This work finds, by r2SCAN+D3(BJ) calculations with GPAW 26.7.0, the pressure for which the volume per atom of InCuI4 (C2/m) equals 29.63 Å³ to within 0.30 Å³. The accessible settings are limited to 0, 2, 4 and 8 GPa.

A first calculation at 0 GPa returns 33.59 Å³.

Physical reasoning sets the next step: pressure lowers the volume per atom. As the value is too high, the search continues at 4 GPa and obtains 29.44 Å³.

This value is within the tolerance, and the search stops here after two runs.